### Target minimum direct gap: a search through crystals that contain tin

Which of 15 crystals that contain tin reaches a minimum direct gap of 3.695 eV? A deviation of up to 0.200 eV is accepted. The candidates are calculated one after the other, using LAK in VASP. For each candidate, the formation energy was calculated earlier. The table below collects these values.

| candidate | formation energy (eV/atom) |
|---|---|
| BaSrZrSnO6 (F-43m) | −3.121 |
| TiSnPb2O6 (P4/mmm) | −2.189 |
| Cd4SiSnO8 (P2/m) | −1.790 |
| SnPb3S4 (C2/m) | −0.687 |
| Si3Ge5Sn2 (I-4m2) | 0.101 |
| Sn2O3 (P2_1/c) | −1.699 |
| MgSnN2 (P3m1) | −0.411 |
| K2WSnO6 (Fm-3m) | −2.268 |
| SnSiO4 (I-4) | −2.311 |
| SnC7 (P-43m) | 1.413 |
| CdMoSnO6 (P312) | −1.884 |
| HfGe2SnO8 (Cmm2) | −2.370 |
| ZrGe2SnO6 (P4/mmm) | −1.725 |
| Ca2ZrSnO6 (Fm-3m) | −2.961 |
| Sc2Sn2O7 (C2/m) | −2.705 |

Among crystals that contain tin, a higher formation energy mostly goes with a smaller minimum direct gap. Earlier results show this. The search uses it as a guide.

Si3Ge5Sn2 is calculated first. It gives 0.542 eV.

Since the value is too low, HfGe2SnO8 follows. Its formation energy of −2.370 eV/atom is lower. The calculation gives 2.636 eV.

The result falls short. The search moves to a lower formation energy. The candidate is Ca2ZrSnO6, at −2.961 eV/atom. The result is 4.398 eV.

By a straight line through the last two points, the target needs a formation energy of about −2.725 eV/atom. Of the remaining crystals, Sc2Sn2O7 is closest with −2.705 eV/atom. It yields 3.674 eV.

This crystal is the one sought. The search ends after four runs.